Among 8 sheets that contain hydrogen, I looked for one with an effective electron mass of 0.223 mₑ to within 0.030 mₑ, running rev-vdW-DF2 in VASP on one candidate after the other.

Earlier calculations give the band gap for every candidate, listed below.

| candidate | form | band gap (eV) |
|---|---|---|
| LiH2NO3 | single layer | 2.509 |
| ScHO2 | single layer | 3.759 |
| GeH | 2 layers | 0.902 |
| As3H5O10 | 2 layers | 3.159 |
| CdH2O2 | single layer | 2.125 |
| Si3H | 2 layers | 0.883 |
| NiH2O2 | single layer | 0.682 |
| MgH2O2 | 3 layers | 3.082 |

In earlier results for sheets that contain hydrogen, the band gap and the effective electron mass mostly rise together. A larger band gap therefore points to a larger effective electron mass, and that guides the choice. First up is MgH2O2. Its effective electron mass comes out at 0.844 mₑ. The last result lies above the target. Going to a smaller band gap, the choice is CdH2O2 with 2.125 eV, giving 0.441 mₑ. The result is above the target, so I moved to a crystal with a smaller band gap, namely Si3H at 0.883 eV. It gives 0.220 mₑ. That is within the tolerance, so this crystal is the one being looked for.